The target is a lattice parameter a of 3.0603 Å for GaB2AsN2 (P3m1), with a tolerance of 0.0030 Å. The setting varied is the pressure. Each run uses PBEsol in Quantum ESPRESSO 7.5. Calculations could be carried out at 0, 2.5, 5, 7.5 and 10 GPa and at no other settings.

The first run, at 7.5 GPa, gives 3.0347 Å. The result so far is too low. It is known that pressure usually shortens the lattice parameters. The next run therefore uses 5 GPa. It gives 3.0477 Å. Fitting a straight line to the last two runs points to about 2.6 GPa. We take 2.5 GPa as the nearest option. The result is 3.0618 Å. The tolerance is met, and the search stops after three runs.